## Search among crystals that contain bromine for a chosen bulk modulus

PBEsol calculations in VASP are used to find, among 9 crystals that contain bromine, one with a bulk modulus of 13.9 GPa. A result within 1.0 GPa counts as a match. Candidates are calculated one by one. For each candidate, the formation energy is known from earlier calculations. The values follow.

```
candidate    structure  formation energy (eV/atom)
Ti2SnBrN3       P4/mmm                     −0.7678
Mg4AsBr3Cl2      P-62m                     −1.3457
CsScBrCl2       P4/mmm                     −1.9212
Cs3BrCl2         P-6m2                     −1.9450
Cs3KBr4          Pm-3m                     −1.8682
Mg4AsBr4Cl         P-6                     −1.3027
KTlBr2           P-3m1                     −1.3492
CuAgBr2          P-4m2                     −0.3521
Cs2BrClO6           Cm                     −0.8286
```

The choice is guided by earlier results for crystals that contain bromine. In these, a higher formation energy mostly comes with a higher bulk modulus. Ti2SnBrN3 is calculated first. It gives 168.1 GPa. This is too high. A crystal with a lower formation energy is next: Cs3BrCl2, with −1.9450 eV/atom. It gives 13.7 GPa. This crystal is the match. The search took two runs.